## Which biaxial strain in the (001) plane gives KLaTiO4 (P4/nmm) the wanted volume per atom

We search for the biaxial strain in the (001) plane that brings the volume per atom of KLaTiO4 (P4/nmm) to 13.858 Å³, with a tolerance of 0.020 Å³. Each run uses PBEsol in VASP 6.6.1. The choice of settings is limited to -2, -1, 0, +1 and +2 %.

The first run, at 0 %, gives 13.973 Å³.

It is known that stretching a crystal usually gives it more volume. The value so far is too high, so the next run uses -1 %, with a result of 13.860 Å³. The value is close enough to the target, so the search ends after two runs.